The thickness of a film with (111) faces that gives Ru2P (antifluorite) a chosen density of states near the Fermi level

At what thickness of a film with (111) faces does the density of states near the Fermi level of Ru2P (antifluorite) come to 1.31 states/eV per atom, within a tolerance of 0.01 states/eV per atom? Calculations with vdW-DF in SIESTA are used to find out. Structural relaxation was done separately, with r2SCAN, prior to the calculations reported here. Calculations for this entry are available only at 6.3, 9.5, 12.7 and 15.8 Å.

Starting at 15.8 Å, the calculation gives 1.25 states/eV per atom.

The opening run sat at the end of the available range and fell short of the target. Only one direction is left to try, so 9.5 Å follows, with a result of 1.37 states/eV per atom.

As the target sits between the results at 9.5 Å and 15.8 Å, the next calculation uses 12.7 Å from within that range, with the result 1.30 states/eV per atom.

This result lies within the tolerance, and the search ends.